# Controlling the density of YAl5N6 (P-3m1) with the pressure

The question is at which pressure the density of YAl5N6 (P-3m1) reaches 4.832 g/cm³, within 0.010 g/cm³. I answered it with PET-MAD-S 1.6 calculations in UPET. Runs are restricted to the following settings: 0, 4, 8 and 12 GPa.

A first calculation at 4 GPa returns 4.674 g/cm³. So far the value is too low. The next setting follows from the fact that pressure raises the density, which points to 8 GPa. Its result is 4.752 g/cm³. Linearly, the last two runs point to about 12.1 GPa. The nearest setting is 12 GPa, and the calculation there gives 4.827 g/cm³. That result is within the tolerance of the target, which ends the search.